Searching crystals that contain calcium for a crystal with the mean nearest-neighbour distance I need

The search covers 9 crystals that contain calcium, looking for a mean nearest-neighbour distance of 2.060 Å within 0.030 Å, and each candidate is calculated individually with r2SCAN in VASP.

The table below gives the mean atomic mass of each candidate, which is already available.

| candidate | structure | mean atomic mass (u) |
|---|---|---|
| CaCu2Sn2 | Cmcm | 80.9 |
| CaTaPd4P4 | C2/m | 77.1 |
| Ca2Cu6P5 | I4/mmm | 47.4 |
| Ca2InPd2 | C2/c | 81.6 |
| CaMg2CdTe4 | Cm | 88.9 |
| Ca2La | cubic Laves | 73.0 |
| CaZrIn2O6 | R32 | 45.7 |
| CaLiH3 | cubic perovskite | 10.0 |
| CaSe4S | Cmcm | 64.7 |

In earlier results for crystals that contain calcium, those with a higher mean atomic mass have mostly had a larger mean nearest-neighbour distance as well, and this guides the choice here. The search begins with CaMg2CdTe4, for which the mean nearest-neighbour distance is 2.835 Å. That is too high, so the next candidate should have a mean atomic mass that is lower: Ca2Cu6P5, with 47.4 u. It gives 2.432 Å. As the result lies above the target, the search continues with CaZrIn2O6, where the mean atomic mass is lower at 45.7 u, and obtains 2.070 Å. That does it: CaZrIn2O6 gives 2.070 Å, found in three runs.